Which of 16 crystals of space group R3 has an elastic constant C11 of 376 GPa, within 10 GPa? I calculated the elastic constant C11 with SevenNet-l3i5 in SevenNet, one candidate at a time. The table below lists the mean nearest-neighbour distance of each candidate, taken from earlier calculations.

```
candidate,mean nearest-neighbour distance (Å)
Sc2GaInSe6,2.5882
Ti3GaO6,1.9674
YScAlBiO6,2.0501
GdGa3O6,1.9907
BaHfFe2O6,2.0585
CdSbO3,2.1131
Al2CdGeO6,1.9198
LiHf2BiO6,2.1004
Co4SiGe3,2.3527
Li2TaNbSe6,2.5253
LiHfTiBiO6,2.0224
Al3InO6,1.9109
Ti3InO6,2.0021
Lu2AlGaO6,1.9920
TiFe2BiO6,2.0102
YGa2InO6,2.0256
```

For crystals of space group R3, earlier results indicate that a larger mean nearest-neighbour distance mostly goes with a smaller value of elastic constant C11, and I chose the candidates with this in mind.

I started with LiHf2BiO6, which gives 187 GPa. Since the result is too low, the next candidate has a smaller mean nearest-neighbour distance. I chose Al3InO6 (1.9109 Å), which gives 381 GPa. This is the crystal sought, with a value that matches 376 GPa within the tolerance.